## Finding a crystal with a given minimum direct gap among crystals of space group Amm2

The task: find one of 13 crystals of space group Amm2 whose minimum direct gap is 1.8 eV, within 0.1 eV. We calculate candidates one by one with r2SCAN in VASP 6.6.1.

Here is the formation energy of each candidate, as known from earlier calculations.

| candidate | formation energy (eV/atom) |
|---|---|
| Ag5PS4Cl2 | -0.406 |
| Ba2ScTaO6 | -3.475 |
| Mg3CdSeS3 | -1.396 |
| Sc2Al3GaN6 | -1.401 |
| Ga8As5P3 | -0.476 |
| TaSn2BiO6 | -1.817 |
| TlSbF8 | -2.240 |
| Al4As3P | -0.656 |
| AlGaIn6S8 | -0.708 |
| AlGaIn6Se8 | -0.638 |
| ZrHf3O8 | -3.852 |
| ScTaPb2O6 | -2.612 |
| AlGa3As3P | -0.506 |

Earlier results for crystals of space group Amm2 show that those with a higher formation energy mostly have a smaller minimum direct gap. We use this to guide the choice.

The search begins with AlGaIn6Se8, at a minimum direct gap of 0.7 eV. We need a higher value, so we move to a lower formation energy. TaSn2BiO6 has -1.817 eV/atom and gives 2.8 eV. We draw a straight line through the last two points. It predicts the target near a formation energy of -1.256 eV/atom. The closest remaining candidate is Mg3CdSeS3 (-1.396 eV/atom). Its result is 2.5 eV. We need a lower value, so we move to a higher formation energy. Al4As3P has -0.656 eV/atom and gives 1.8 eV. That matches the target of 1.8 eV, and we stop here after four runs.